This section searches 12 crystals that contain phosphorus for an estimated Vickers hardness of 6.3 GPa, within 0.2 GPa. Each candidate is calculated in turn with PET-MAD-S 1.6 in UPET. For each candidate, the formation energy is already known from previous calculations. The table collects these values.

```
candidate,formation energy (eV/atom)
In2SbP (Cm),-0.27
Al3Ga4P7 (R3m),-0.61
In3AsPN (Imm2),-0.15
In2SbP (R3m),-0.24
In4Sb2AsP (P3m1),-0.26
Al2GaInSbAsP2 (Pm),-0.40
AlInP2 (R3m),-0.53
In3SbP2 (C222_1),-0.29
In4P3N (P-43m),-0.21
AlB5P5N (P31m),-0.36
Al2In4Sb5P (P3m1),-0.24
Al3Ga2InP6 (P31m),-0.59
```

Among crystals that contain phosphorus, a higher formation energy mostly goes with a lower estimated Vickers hardness. The search uses this to pick candidates.

1. In2SbP (R3m) is calculated first. It gives 3.5 GPa.
2. The value is below the target. The next candidate should have a lower formation energy. AlB5P5N has -0.36 eV/atom, and it gives 20.1 GPa.
3. The last two results define a straight line. It reaches the target at a formation energy of about -0.26 eV/atom. In4Sb2AsP is nearest among those left, at -0.26 eV/atom, and it gives 3.6 GPa.
4. By a straight line through the last two points, the target lies near a formation energy of -0.28 eV/atom. Of the candidates left, In3SbP2 is closest, with -0.29 eV/atom. It yields 4.1 GPa.

The search ends without a match. The results so far place the wanted formation energy between -0.36 eV/atom and -0.29 eV/atom. None of the untried candidates has a formation energy in that range. The closest result is that of In3SbP2, at 4.1 GPa. The search used four runs in total.